Among 9 crystals that contain aluminium, a crystal with a minimum direct gap of 3.30 eV, within 0.10 eV, is sought. Calculations with LDA in GPAW 26.7.0 are carried out for one candidate after another. Earlier calculations provide the volume per atom of every candidate. The values are shown below.

```
candidate  structure  volume per atom (Å³)
Al2SbAs        P-4m2                 25.25
Al2O3           R-3c                  8.41
AlGaCu2S4      I-42m                 17.79
Al5GaN6         P3m1                 10.48
Al2BiSb        P-4m2                 29.64
Al2BAs2P       I-4m2                 18.45
Ga3AlAs4       P-4m2                 22.34
AlBP2          P-4m2                 15.41
GaAl3N4        P-4m2                 10.60
```

In the earlier results for crystals that contain aluminium, the minimum direct gap was mostly smaller for crystals whose volume per atom is larger. This trend guided the order in which candidates were examined. The first candidate is AlGaCu2S4, and its minimum direct gap comes out as 0.93 eV. Since the value is too low, a candidate with a smaller volume per atom is chosen. Al5GaN6 (10.48 Å³) gives 3.64 eV. A straight line through the last two results puts the target at a volume per atom of about 11.40 Å³. Of the remaining candidates, GaAl3N4 comes closest (10.60 Å³), and it gives 3.35 eV. The target 3.30 eV is thereby met, so this crystal was taken as the one looked for.